The task is to find the pressure at which Ta2Nb2CN3 (I4/mmm) has a volume per atom of 10.65 Å³, within 0.02 Å³. I use r2SCAN in VASP 6.6.1 for the calculations. You can choose among 0, 2.5, 5, 7.5 and 10 GPa, since these are the settings at which runs can be done.

My first run, at 0 GPa, gives 10.84 Å³. The value so far is too high. Since pressure lowers the volume per atom, I know which side to search on, and I try 2.5 GPa next. It gives 10.75 Å³. According to a linear estimate from the last two runs, about 5.3 GPa should hit the target. The nearest available choice is 5 GPa. It yields 10.68 Å³. The direction is right but the step was not large enough. I continue to 10 GPa and obtain 10.53 Å³. With the target between the results at 5 GPa and 10 GPa, I go to 7.5 GPa next and obtain 10.60 Å³. Neither 5 GPa nor 7.5 GPa gives a result within the tolerance, although they are neighbours and 10.65 Å³ lies between their results. There is no setting in between to try. The closest is 5 GPa, at 10.68 Å³, and a straight line between the two results suggests about 5.9 GPa.